# Solution sheet: band gap of crystals of space group I4_1/amd

We look for a crystal with a band gap of 2.37 eV, allowing 0.10 eV. There are 11 candidates, all crystals of space group I4_1/amd. The calculations use PBEsol in GPAW, one candidate at a time. The structures come from an earlier relaxation with PBE.

The table below gives the known mean atomic mass of each candidate.

| candidate | mean atomic mass (u) |
|---|---|
| NiCu | 61.12 |
| Ti2N | 36.58 |
| NbW | 138.37 |
| ZrTiO4 | 33.85 |
| HfTa | 179.72 |
| SnSiO4 | 35.13 |
| SnO2 | 50.24 |
| NbBO4 | 27.95 |
| CuRhO2 | 49.61 |
| LiInO2 | 38.44 |
| YPO4 | 30.65 |

For crystals of space group I4_1/amd, those with a higher mean atomic mass mostly have a smaller band gap. This guides the choice.

The first candidate is NiCu. Its band gap comes out as 0.00 eV.

Below the target. The next candidate, NbBO4, has a lower mean atomic mass of 27.95 u. It gives 2.38 eV.

Result: NbBO4, with 2.38 eV. This is close enough to 2.37 eV. In total, two runs were made.